The question is which biaxial strain in the (11-20) plane gives BaSi2 (CdI2 type) a volume per atom of 24.91 Å³, within a tolerance of 0.06 Å³. Each step is a calculation with r2SCAN, carried out in VASP 6.6.1. Runs are available at -1.5, -0.75, 0, +0.75 and +1.5 % and at no other settings.

A first calculation at 0 % yields 25.50 Å³.
It is known that stretching a crystal usually gives it more volume. Since the value found so far is too high, the search shifts accordingly to -1.5 %, where the result is 24.93 Å³.
That falls inside the tolerance, which brings the search to a close.